For NaGdSeS (R3m), we seek the biaxial strain in the (0001) plane at which the in-plane stress equals -1.66 GPa within 0.30 GPa, using PBEsol calculations in VASP 6.6.1. For reference, the available settings are -3, -1.5, +1.5 and +3 %, and no others.

We begin at -3 %, which gives -3.37 GPa. A value that is too low calls for a change of setting, and more stretching needs more tensile stress. The next choice is -1.5 %, with a result of -1.61 GPa. That is close enough to the target of -1.66 GPa, and the search stops here.